The question addressed here is which of 15 crystals that contain phosphorus has an effective electron mass of 0.490 mₑ, within 0.010 mₑ. The effective electron mass is calculated with HSE06 in VASP, one candidate at a time.

The table below gives, for each candidate, the band gap from earlier calculations.

\begin{tabular}{lr}
\hline
candidate & band gap (eV) \\
\hline
Al5Ga3As4P4 (Cm) & 1.14 \\
B8SbAsP6 (Amm2) & 1.72 \\
Cd2SnPbP4 (I-4) & 0.64 \\
InP (zinc blende) & 1.40 \\
CdP2 (Pna2\_1) & 2.13 \\
AlGa3Sb3P (R3m) & 0.69 \\
Cu3P (ReO3 type) & 1.45 \\
Na3P (ReO3 type) & 0.93 \\
Cu2AgPSe4 (I-42m) & 1.45 \\
SrMg2AsP (P3m1) & 2.00 \\
Al4Sb2AsP (Cm) & 1.50 \\
Al6SbAs4P (P3m1) & 1.21 \\
ZnAlPSe (R3m) & 2.95 \\
Ba4BiPO (I4mm) & 1.15 \\
ZnSiAsP (P-4) & 1.90 \\
\hline
\end{tabular}

For crystals that contain phosphorus, earlier results indicate that the effective electron mass is mostly larger where the band gap is larger. The choice of the next candidate follows this.

Starting with Ba4BiPO, the calculation gives an effective electron mass of 0.258 mₑ.

With the value too low, CdP2 is chosen next for its larger band gap of 2.13 eV. Its result is 0.490 mₑ.

This crystal is therefore the one sought, and the search ends.